Here we search 16 crystals that contain bromine for a density of 6.24 g/cm³, allowing 0.10 g/cm³ either way. Every calculation is an r2SCAN+rVV10 run in VASP 6.6.1, made for one candidate before moving on. The table lists the candidates together with their mean atomic masses, which are already known.

```
candidate          mean atomic mass (u)
MoTe4Br (P-1)                       114
NiBr2 (R-3m)                         73
Cr2SBr2O (Pmm2)                      52
LiAlBr4 (P-4m2)                      59
SnBr4 (P-43m)                        88
BiSBr (Pnma)                        107
HfBr4 (P-43m)                       100
CoBr2 (CdI2 type)                    73
BaSnBr2O2 (P4mm)                     75
BeBrCl (Pbam)                        41
PbBr4 (P-43m)                       105
PbBr2 (Cmce)                        122
TiPBr (P-6m2)                        53
SnAsBr (P3m1)                        91
PbBr2 (CdI2 type)                   122
BiBr3 (P-31m)                       112
```

For crystals that contain bromine, earlier results indicate that the density is mostly higher where the mean atomic mass is higher. We let this steer the search.

The search opens with BaSnBr2O2, which gives 5.67 g/cm³.

The result is below the target. The next candidate should have a higher mean atomic mass, and SnAsBr, at 91 u, gives 5.31 g/cm³.

The value for SnAsBr lies further from the target than before. The mean atomic mass is evidently not all that counts, and we proceed. To bring the value up, we move to MoTe4Br, whose mean atomic mass of 114 u is higher. Its result is 6.20 g/cm³.

This is the crystal that meets the target of 6.24 g/cm³, and we stop after three runs.